## Finding the biaxial strain in the (001) plane that gives TiC (rock salt) the wanted c-axis phonon-limited resistivity at 300 K

For TiC (rock salt), the c-axis phonon-limited resistivity at 300 K should come to 12.85 μΩ cm, within 0.06 μΩ cm, and the task is to find the biaxial strain in the (001) plane that does this. Calculations are made with PBEsol in the unnamed code. Runs are possible only at the following settings: -1.6, -0.8, +0.8 and +1.6 %.

Starting at -1.6 %, the calculation gives 12.09 μΩ cm. The value from the first run, taken at an end of the range, was too low. The settings left to try all lie on the same side of it. Of these, -0.8 % is next, with a result of 12.22 μΩ cm.

Closer, but not there yet. I continue to +0.8 % and get 12.87 μΩ cm. With this result inside the tolerance, the search is complete after three runs. By interpolation, the value would be exactly 12.85 μΩ cm near +0.751 %.